### Finding the strain along [001] under uniaxial stress that gives Ni8Si7Ge (Pm) a target mean nearest-neighbour distance

We search for the strain along [001] under uniaxial stress that brings the mean nearest-neighbour distance of Ni8Si7Ge (Pm) to 2.303 Å ± 0.001 Å. All runs use PET-OMat-S in UPET. The available settings are 0, +1.2, +2.4 and +3.6 %. No other settings can be run.

A first calculation at +1.2 % yields 2.299 Å.

The value so far is too low. Since stretching a crystal usually moves its atoms apart, the next setting is +2.4 %. It gives 2.302 Å. The value 2.302 Å at +2.4 % meets the target of 2.303 Å. This took two runs.